I looked for a crystal with a maximum zone-centre phonon frequency without LO shift of 176 cm⁻¹, within 6 cm⁻¹, among 10 crystals that contain antimony, working through them one at a time with PET-MAD-S 1.6+D3(BJ) in UPET.

The following table gives the bulk modulus of all the candidates, as found in earlier calculations.

| candidate | structure | bulk modulus (GPa) |
|---|---|---|
| AlGa4Sb5 | I-4 | 52 |
| InAlSb2 | P-4m2 | 48 |
| In10SbAsP8 | Pm | 63 |
| AlSb | zinc blende | 52 |
| Ca2AgSb | Heusler | 42 |
| Sb2Te2Se | C2/m | 31 |
| Sb2Te3 | Pnma | 21 |
| AlGa3Sb3As | R3m | 57 |
| AlGa2Sb2As | Imm2 | 58 |
| BiSb3Te3S3 | Cm | 24 |

For crystals that contain antimony, earlier results show the bulk modulus and maximum zone-centre phonon frequency without LO shift mostly rise together: where the bulk modulus is higher, the maximum zone-centre phonon frequency without LO shift is mostly higher as well. That guided the choice.

The first candidate was InAlSb2, with a maximum zone-centre phonon frequency without LO shift of 313 cm⁻¹.

That is too high, so next I took a crystal with a lower bulk modulus: Sb2Te3, whose bulk modulus is 21 GPa. It gave 177 cm⁻¹.

That matches 176 cm⁻¹, so this crystal is the one the search was after.